For SrSnO3 (cubic perovskite), the aim is a mean nearest-neighbour distance of 2.209 Å, within 0.002 Å, by adjusting the biaxial strain in the (111) plane. Each run is calculated with HSE06 in VASP 6.6.1. Runs could be performed at -1.5, 0, +1.5 and +3 % and at no other settings.

The search starts at 0 %, which gives 2.198 Å.
Since stretching a crystal usually moves its atoms apart and the present value is too low, +3 % is the natural next setting. It yields 2.219 Å.
A linear estimate from the last two runs puts the target near +1.6 %. The closest setting available is +1.5 %, which gives 2.208 Å.
This meets the target: at +1.5 % the value is 2.208 Å, after three runs in all.